We look for the pressure at which ThAu2 (P6/mmm) has a mean nearest-neighbour distance of 2.913 Å, within 0.002 Å. The runs use r2SCAN in the unnamed code. The available settings are 0, 1.5, 3, 4.5 and 6 GPa. No other settings can be run.

The first run, at 4.5 GPa, gives 2.898 Å. Because pressure usually brings the atoms closer together, a result that is too low calls for a move toward 3 GPa. That run gives 2.906 Å. A straight line through the last two runs reaches the target near 1.7 GPa. The closest available setting is 1.5 GPa, which gives 2.914 Å. That matches 2.913 Å within the tolerance, and the search is done.